At what share of P replaced by Te does the lattice parameter a of LiMgP (P-62m) reach 6.6247 Å, within 0.0100 Å? Calculations with PBE in VASP 6.6.1 answer this question. Calculations can be run only at the settings 0, 5.56, 11.11 and 16.67 %.

We begin at 16.67 %. The result is 6.6829 Å. With the first run at the edge of the range and its value too high, one side of the range is closed. The next run is at 11.11 %. Its value is 6.6458 Å. A linear estimate from the last two runs puts the target near 7.9 %. We run at 5.56 %, the closest available setting, and obtain 6.5932 Å. The search ends without a setting that meets the tolerance. The target of 6.6247 Å is bracketed by the results for 5.56 % and 11.11 %, which are neighbours. Of these, 11.11 % comes closest, with 6.6458 Å. Between the two results, a straight line meets the target near 8.9 %.